Target: shear modulus of 67 GPa for Be2SiGeP4 (I-4), within 1 GPa. Setting to vary: share of P replaced by As. Calculations with PBEsol in GPAW. Settings are limited to 0, 25, 50, 75 and 100 %. Other values cannot be run.

First run at 25 %: 64 GPa. Too low. Probe at 50 % to find the direction. It gives 61 GPa.

Direction was wrong. Other side, 0 %, gives 67 GPa. This meets the target of 67 GPa. Done after three runs.